# Which of the crystals of space group Pm has the wanted volume per atom

Which of 10 crystals of space group Pm has a volume per atom of 26.20 Å³, within 0.60 Å³? We calculate the volume per atom for one candidate at a time, using r2SCAN in VASP.

The mean atomic mass of each candidate is already known. It is listed below.

| candidate | mean atomic mass (u) |
|---|---|
| ZrSiGe2O8 | 32.71 |
| Sc3Ga3In2N8 | 42.86 |
| TaNb2MoAs8 | 88.51 |
| Zn4Cd4Te5Se3 | 99.13 |
| Ti4Ni3IrSi4 | 56.01 |
| Ti3VSi2Ge2 | 49.50 |
| Si4Sn3C | 60.06 |
| AlGaBi4Sb6 | 138.60 |
| Mg3Zn5Se8 | 64.47 |
| In2NiAg3 | 101.99 |

Among crystals of space group Pm, a higher mean atomic mass mostly goes with a larger volume per atom. This is known from earlier results. It guided my choice.

For Ti4Ni3IrSi4, the first candidate, we get 13.38 Å³. Since the result is too low, we look for a higher mean atomic mass. In2NiAg3 has 101.99 u. Its result is 17.52 Å³. The result is below the target. The next candidate should have a higher mean atomic mass. We choose AlGaBi4Sb6, at 138.60 u. It gives 32.30 Å³. The closest result was AlGaBi4Sb6's, at 32.30 Å³. It is still outside the range where the wanted crystal should be. That range is 101.99 u to 138.60 u for the mean atomic mass, based on the results so far and the search rule. No untried candidate falls inside it, so the search ends here.